To locate the share of Ge replaced by Si giving a bulk modulus of 207.5 GPa (within 1.0 GPa) for Co3NiGe2 (Pm), a series of MACE-MPA-0 calculations was run in MACE 0.3.16. The grid of settings comprised 25, 50, 75 and 100 % only.

The search began at 25 %, where the value was 199.7 GPa.

A value that was too low came from the first run, which used an extreme setting. The remaining settings all lay on one side, so 50 % was taken next, with a result of 207.1 GPa. This lay close enough to the target of 207.5 GPa, and the search stopped after two runs.